Question: at which thickness of a film with (101) faces does the density of states near the Fermi level of Zr2Si (I4/mcm) reach 0.897 states/eV per atom, within 0.010 states/eV per atom? Calculations with LDA in VASP answer it. The crystal structures were relaxed beforehand with PBEsol. The accessible settings are limited to 4.1, 6.2, 8.2 and 10.3 Å.

First run: 4.1 Å, giving 1.079 states/eV per atom. Since the first run sat at one end of the range and came out too high, only the settings on the opposite side are left. 6.2 Å is next and gives 1.070 states/eV per atom. Since the last step fell short, the search goes on to 8.2 Å, which gives 0.901 states/eV per atom. This lies within the tolerance of the target, so no further run is needed. Total: three runs.

The runs above, listed in the order in which they were carried out:

| thickness (Å) | DOS within 0.2 eV of the Fermi level (states/eV per atom) |
|---|---|
| 4.1 | 1.079 |
| 6.2 | 1.070 |
| 8.2 | 0.901 |